### Searching crystals of space group Pmma for a wanted mean nearest-neighbour distance

There are 11 crystals of space group Pmma to choose from. We look for one with a mean nearest-neighbour distance of 2.5505 Å, within 0.0300 Å. The mean nearest-neighbour distance is calculated with PBEsol in GPAW, one candidate at a time. We already have the mean atomic mass of each candidate. The table shows these values.

```json
[
  {"candidate": "GeC", "mean atomic mass (u)": 42.32},
  {"candidate": "PtMo", "mean atomic mass (u)": 145.52},
  {"candidate": "CoNiP2", "mean atomic mass (u)": 44.89},
  {"candidate": "ZnCu", "mean atomic mass (u)": 64.46},
  {"candidate": "SiC", "mean atomic mass (u)": 20.05},
  {"candidate": "PtRe", "mean atomic mass (u)": 190.65},
  {"candidate": "Mn2Fe3Co3", "mean atomic mass (u)": 56.78},
  {"candidate": "PtSi", "mean atomic mass (u)": 111.58},
  {"candidate": "TiCu", "mean atomic mass (u)": 55.71},
  {"candidate": "Li4In2SbAs", "mean atomic mass (u)": 56.76},
  {"candidate": "SnC", "mean atomic mass (u)": 65.36}
]
```

The choice is guided by earlier results for crystals of space group Pmma. In those, the mean atomic mass and the mean nearest-neighbour distance mostly increase together. A higher mean atomic mass therefore points to a larger mean nearest-neighbour distance.

First comes PtMo. The calculated mean nearest-neighbour distance is 2.7190 Å. We are above the target. Next is PtSi, with a lower mean atomic mass of 111.58 u. Its result is 2.5343 Å. This crystal meets the tolerance. The search ends after two runs.